The question here is at which biaxial strain in the (110) plane the minimum direct gap of GeC (zinc blende) reaches 3.82 eV, to within 0.01 eV. We answer it with LDA calculations in GPAW. Runs were not possible at arbitrary settings. We could use -2.25, -1.5, -0.75 and 0 % and no others.

We begin at 0 % and obtain 3.67 eV.

We started at the edge of the range of settings. That result was too low, which left only the settings on one side as candidates. Of these, −1.5 % came next, with a result of 3.80 eV.

We are closer but not there yet. Continuing in the same direction to −2.25 %, we find 3.82 eV.

This meets the target within the tolerance, and the search stops here. All together, three runs were made.

The table below lists every run described above, in the order in which it was made.

```
strain (%)  minimum direct gap (eV)
0                              3.67
−1.5                           3.80
−2.25                          3.82
```